Among 13 films that contain vanadium, one with a density of states near the Fermi level of 0.98 states/eV per atom, within 0.02 states/eV per atom, was sought. The density of states near the Fermi level was calculated for one candidate at a time with VASP at the PBEsol level. The candidates are listed below together with their mean nearest-neighbour distance, taken from earlier calculations.

```
candidate        crystal structure    film  mean nearest-neighbour distance (Å)
VMnAs(100)                  P4/nmm   3.6 Å                                2.379
TaNbVC3(010)                  Imm2   8.7 Å                                2.076
VRuSi(110)            half-Heusler   4.0 Å                                2.321
Ta4VC5(010)                   Immm   8.8 Å                                2.098
V3B2(100)                   P4/mbm   8.5 Å                                2.025
VFe(110)                 CsCl type   8.0 Å                                2.372
V3Co2RuSi3(100)               Imm2   7.7 Å                                2.266
NbVS4(100)                    Cmmm   8.2 Å                                2.304
VNi2(110)                     Immm  10.2 Å                                2.430
VZn3(111)               Cu3Au type   8.7 Å                                2.545
TaVN2(100)                    Imm2   4.3 Å                                2.013
VW2CN2(010)                   Amm2   7.1 Å                                2.066
Zr2VN3(010)                   Immm   6.7 Å                                2.124
```

In earlier results for films that contain vanadium, candidates with a larger mean nearest-neighbour distance mostly showed a higher density of states near the Fermi level as well. The search is directed accordingly. The search was started with Ta4VC5(010). Its density of states near the Fermi level was found to be 0.39 states/eV per atom. The value falls short of the target. Accordingly, VNi2(110), whose mean nearest-neighbour distance is larger at 2.430 Å, was calculated next and yielded 0.92 states/eV per atom. Since the last result was too low, a candidate with a larger mean nearest-neighbour distance was taken. For VZn3(111) (2.545 Å), 1.05 states/eV per atom was obtained. The search was ended without a match. From the results obtained so far and the rule by which the search was guided, the mean nearest-neighbour distance of the wanted crystal is expected to lie between 2.430 Å and 2.545 Å, but none of the untried candidates falls in that interval. The closest result was obtained for VNi2(110), with 0.92 states/eV per atom.